How we set the density of CaCdAsCl (P-6m2) by changing the share of As replaced by P

We wanted to find the share of As replaced by P at which CaCdAsCl (P-6m2) had a density of 3.72 g/cm³, give or take 0.02 g/cm³. For that we ran PBE+D4 in CP2K. Only the settings 0, 25, 50, 75 and 100 % are admissible for the calculations.

The first run, at 75 %, gave 3.48 g/cm³. The value was below the target, but a single point did not show the direction, so we tried 25 % next and got 3.71 g/cm³. So we had hit the target within the tolerance and stopped.